## A crystal with a chosen electron affinity among films with (0001) faces

Which of 8 films with (0001) faces has an electron affinity of 4.1 eV, within 0.1 eV? The electron affinity is calculated for one candidate at a time with rSCAN in VASP 6.6.1. The geometries come from an earlier relaxation with PBEsol. Known from earlier work, the band gap of each candidate is shown below.

```json
[
  {"candidate": "Si2SeO3(0001)", "crystal structure": "–", "film": "7 Å, Se at the surface", "band gap (eV)": 2.80},
  {"candidate": "Si2SO3(0001)", "crystal structure": "–", "film": "7 Å, S at the surface", "band gap (eV)": 3.36},
  {"candidate": "Al2O3(0001)", "crystal structure": "R-3c", "film": "8.7 Å", "band gap (eV)": 5.59},
  {"candidate": "Sc2O3(0001)", "crystal structure": "P-3m1", "film": "22.2 Å", "band gap (eV)": 4.10},
  {"candidate": "Ga2O3(0001)", "crystal structure": "R-3c", "film": "13.5 Å", "band gap (eV)": 3.46},
  {"candidate": "SiO2(0001)", "crystal structure": "–", "film": "7 Å, O at the surface", "band gap (eV)": 4.19},
  {"candidate": "GeO2(0001)", "crystal structure": "P3_221", "film": "9.5 Å", "band gap (eV)": 3.96},
  {"candidate": "In2S3(0001)", "crystal structure": "R-3c", "film": "11.7 Å", "band gap (eV)": 1.21}
]
```

Among films with (0001) faces, a larger band gap has mostly gone with a smaller electron affinity in earlier results, and the search uses this. First comes Ga2O3(0001), whose electron affinity is 3.9 eV. The result is below the target. We turn to Si2SO3(0001), whose band gap is smaller at 3.36 eV, and obtain 4.1 eV. This crystal is therefore the one sought, and the search ends after two runs.